## A search among crystals that contain ruthenium for a given formation energy

The search looks among 11 crystals that contain ruthenium for one with a formation energy of -0.6258 eV/atom ± 0.0300 eV/atom. Candidates are calculated one by one with PBE in Quantum ESPRESSO 7.5.

Earlier calculations give the mean nearest-neighbour distance of each candidate, listed below.

| candidate | structure | mean nearest-neighbour distance (Å) |
|---|---|---|
| Ca2LaRuO6 | R-3 | 2.098 |
| RuWCN | Pmm2 | 2.158 |
| Ti2TaRu3Ge3 | Amm2 | 2.549 |
| LiIn2Ru | Heusler | 2.822 |
| Ta2NbRu3 | P4/mmm | 2.711 |
| VRuSi | half-Heusler | 2.474 |
| RhRu | P2/m | 2.633 |
| PdPtRu2Si4 | Pm | 2.427 |
| RuP2 | Pnnm | 2.287 |
| Al3NiRu2 | P-3m1 | 2.542 |
| RuPbO4 | Cmmm | 2.025 |

Earlier results for crystals that contain ruthenium show that those with a larger mean nearest-neighbour distance mostly have a higher formation energy. This guides the choice of candidates.

1. Candidate 1, VRuSi, yields -0.2498 eV/atom.
2. Above target, so the search moves to PdPtRu2Si4, with a smaller mean nearest-neighbour distance (2.427 Å), and obtains -0.6449 eV/atom.

The search therefore ends: this is the crystal sought.